The question is which of 14 crystals that contain tantalum has a density within 0.3 g/cm³ of 6.6 g/cm³. PBE calculations in VASP are done for one candidate at a time.

The mean atomic mass of each candidate is already known and is listed below.

```
candidate   structure  mean atomic mass (u)
TaNbAg2S6      Pmc2_1                  68.2
Ta2ZnPb          Pmmm                 158.6
Ta2NbCN2         Amm2                  82.5
TaPO4            Cmcm                  46.0
TaBi2SbO8        Cmmm                  70.7
ZrTi2TaSi4         Pm                  60.0
TaVN2           P-3m1                  65.0
Ca3TaBiO7        I4mm                  51.8
TiTa4NbC6          Cm                  78.1
TaNbSb2            Cm                 129.3
TaMoC2           C2/m                  75.2
TiTaSi2          Pmm2                  71.2
TaNbV2O8         Imm2                  42.0
TaVSe5           I4mm                  89.5
```

Earlier results for crystals that contain tantalum show that those with a higher mean atomic mass mostly have a higher density. This was used to guide the choice.

The first candidate is TiTaSi2, with a density of 7.7 g/cm³. The result is too high, so a crystal with a lower mean atomic mass is chosen next: TaVN2, with 65.0 u. It gives 10.9 g/cm³. Contrary to the rule of thumb, TaVN2 gives a value further from the target, so mean atomic mass is not the only factor. Since the value is too high, the next candidate should have a lower mean atomic mass. TaNbV2O8 (42.0 u) is chosen and gives 6.2 g/cm³. From the last two results, a linear estimate gives roughly 44.0 u for the mean atomic mass. The candidate left that comes nearest is TaPO4 (46.0 u). It gives 6.8 g/cm³. The result matches the target of 6.6 g/cm³, so this is the crystal sought. The search took four runs.